The target was a band gap of 2.130 eV, within 0.060 eV, among 9 crystals of three elements. Calculations used PBEsol+D3(BJ) in GPAW 26.7.0, one candidate at a time. All structures were taken from prior relaxations with r2SCAN. Known values of the mean atomic mass for the candidates were as follows.

```
candidate	structure	mean atomic mass (u)
LiAlTe2	P3m1	72.28
SiGe5N8	Pm	35.95
Ga2SeS	Pmn2_1	62.62
Ga4SnSe7	Pc	79.20
Na2HgI4	P-42m	107.74
NaIO4	I4_1/a	35.65
MgZnO2	Pna2_1	30.42
SnSiO4	P-42_1m	35.13
LaZn3Pb2	P6/mmm	124.91
```

For crystals of three elements, earlier results indicated that the band gap was mostly smaller when the mean atomic mass was higher. Candidates were picked on that basis.

Candidate 1, LaZn3Pb2, gave a band gap of 0.000 eV. The result lay below the target. The next candidate, SnSiO4, had a lower mean atomic mass (35.13 u) and gave 2.091 eV. This was the crystal sought, and the search for 2.130 eV ended after two runs.